Searching crystals of three elements for a chosen shear modulus

We search 10 crystals of three elements for one with a shear modulus of 15.63 GPa, within 1.00 GPa. One candidate at a time is calculated with SevenNet-l3i5+D3(BJ) in SevenNet. The following table gives the formation energy of the candidates, taken from earlier calculations.

```
candidate	formation energy (eV/atom)
NaLi7O4 (Cm)	-1.840
GaInTe2 (P-6m2)	-0.287
Zr2Hf3S10 (C2/m)	-1.672
GaIn7Se8 (Cm)	-0.488
CSO (R3m)	-0.526
MgZnF4 (I4_1md)	-2.981
HfTi3Se8 (P1)	-1.013
Mg4TeSe3 (Cm)	-1.110
Mg3CdO4 (P-43m)	-2.245
Sr2NF (R-3m)	-2.016
```

Among crystals of three elements, a higher formation energy mostly goes with a lower shear modulus, as earlier results show. We use this to choose among the candidates.

Starting with GaInTe2, we obtain 10.54 GPa. Too low. Following the rule of thumb, we pick CSO, with a lower formation energy of -0.526 eV/atom. The result is 3.67 GPa. Against the expected tendency, CSO moved the result away from the target. The formation energy alone does not determine the outcome. The search goes on. To raise the result, we choose a lower formation energy. The candidate Mg4TeSe3 (-1.110 eV/atom) gives 15.89 GPa. This matches the target of 15.63 GPa within the tolerance, so this crystal is the one we are looking for.